This search concerns TaNb5C6 (P-6): which biaxial strain in the (0001) plane brings its density to 7.943 g/cm³, within 0.020 g/cm³? Each run is a calculation with r2SCAN in VASP. Runs may be made at -2, -1, 0, +1 and +2 %. No other settings are possible.

The initial run at 0 % gives a value of 8.129 g/cm³. The value obtained is too high. Physically, stretching a crystal usually lowers its density. The search accordingly proceeds to +2 %, with a result of 7.933 g/cm³. Since this is within the tolerance, the search is closed, having taken two runs in total.